This section searches 12 crystals of four elements for a minimum direct gap of 8.555 eV within 0.100 eV. Each candidate is calculated in turn with GLLB-SC in GPAW. We use crystal structures that were relaxed beforehand with PBE.

The table below lists the known mean atomic mass of every candidate.

```json
[
  {"candidate": "MgZnCdO3 (P3m1)", "mean atomic mass (u)": 41.7},
  {"candidate": "MgZnCdS3 (P3m1)", "mean atomic mass (u)": 49.7},
  {"candidate": "K4BeAsP (R3m)", "mean atomic mass (u)": 38.8},
  {"candidate": "Mg2CdHgTe4 (Cm)", "mean atomic mass (u)": 109.0},
  {"candidate": "RbAlSiO4 (P6_3)", "mean atomic mass (u)": 29.2},
  {"candidate": "Li2TaPO6 (P4/m)", "mean atomic mass (u)": 32.2},
  {"candidate": "Sr2MgWO6 (I4/m)", "mean atomic mass (u)": 47.9},
  {"candidate": "Ga2InBiO6 (R3)", "mean atomic mass (u)": 55.9},
  {"candidate": "MgZn2SnO4 (P-42m)", "mean atomic mass (u)": 42.2},
  {"candidate": "MgCd2HgSe4 (Pmm2)", "mean atomic mass (u)": 95.7},
  {"candidate": "Al2GaInN4 (P-42m)", "mean atomic mass (u)": 36.8},
  {"candidate": "Al2GaPN2 (P2_1)", "mean atomic mass (u)": 30.4}
]
```

Among crystals of four elements, a higher mean atomic mass mostly goes with a smaller minimum direct gap, according to earlier results. The search uses this to pick the next candidate.

1. The first candidate is Ga2InBiO6, and its minimum direct gap comes out as 3.958 eV.
2. We continue with RbAlSiO4, whose mean atomic mass is lower at 29.2 u, because the last result is too low. This yields 8.542 eV.

This crystal is the one the search looks for, so it ends here.